**Finding the biaxial strain in the (001) plane that gives YPt3 (Cu3Au type) the wanted Fermi velocity**

For YPt3 (Cu3Au type) I looked for the biaxial strain in the (001) plane that gives a Fermi velocity of 4.18 ×10⁵ m/s, accepting a deviation of up to 0.01 ×10⁵ m/s. The calculations were done with r2SCAN in the unnamed code. Runs are available only at -1, 0, +1 and +2 %.

At 0 % the result is 4.24 ×10⁵ m/s. That is too high, and one run does not tell me which direction to go, so I tried -1 % next. It gives 4.25 ×10⁵ m/s. Moving that way took the result further from the target. At +1 %, on the other side, I get 4.18 ×10⁵ m/s. This meets the target: at +1 % the result is 4.18 ×10⁵ m/s. The search took three runs.

The complete run log, in order of execution, is as follows.

| strain (%) | mean Fermi velocity (×10⁵ m/s) |
|---|---|
| 0 | 4.24 |
| -1 | 4.25 |
| 1 | 4.18 |